Tuning the volume per atom of Ca3FeN3 (P6_3/m) through the biaxial strain in the (0001) plane

This part of the report searches for the biaxial strain in the (0001) plane that gives Ca3FeN3 (P6_3/m) a volume per atom of 15.96 Å³, within 0.02 Å³, based on calculations with SevenNet-0 in SevenNet. Only the settings -0.5, 0, +0.5 and +1 % were available for the runs.

I started with a run at +1 %, which gives 16.17 Å³.

It is known that stretching a crystal usually gives it more volume. As the current value was too high, this pointed towards 0 %, and that run returned 15.97 Å³.

Since this result lies within the tolerance, the search was complete after two runs.